### The pressure needed for a given effective electron mass of AlB3N4 (Amm2)

For AlB3N4 (Amm2), the question is which pressure gives an effective electron mass of 0.824 mₑ, with a tolerance of 0.006 mₑ. The runs use rVV10 in the unnamed code. Calculations are available only at 0, 0.5, 1, 1.5 and 2 GPa.

The search begins at 2 GPa, which gives 0.795 mₑ. The search began at the end of the range of settings, where the result came out too low. This leaves settings on one side only. With 1 GPa the calculation gives 0.845 mₑ. A straight line through the last two runs reaches the target at about 1.42 GPa. The nearest available setting is 1.5 GPa, which gives 0.828 mₑ. The target is reached within the tolerance, and the search finishes here.

All the runs described above are collected in the following table, in the order they were carried out.

| pressure (GPa) | electron mass (mₑ) |
|---|---|
| 2 | 0.795 |
| 1 | 0.845 |
| 1.5 | 0.828 |